### Search over biaxial strain in the (11-20) plane for the wanted density of Ga2InSb2As (P3m1)

For Ga2InSb2As (P3m1), we are looking for the biaxial strain in the (11-20) plane that gives a density of 5.256 g/cm³ within 0.005 g/cm³. Each run is a MACE-MPA-0 calculation in MACE. Only -0.5, 0, +0.5 and +1 % are open to us as settings for the runs.

At 0 %, the starting point, the result is 5.288 g/cm³.
So far the result is too high. Since stretching a crystal usually lowers its density, we moved to +1 % next, and that gave 5.220 g/cm³.
The linear estimate from the two most recent runs is about +0.47 %, so we went to the nearest available setting, +0.5 %. That gives 5.254 g/cm³.
That is within the tolerance, so the search ends here after three runs.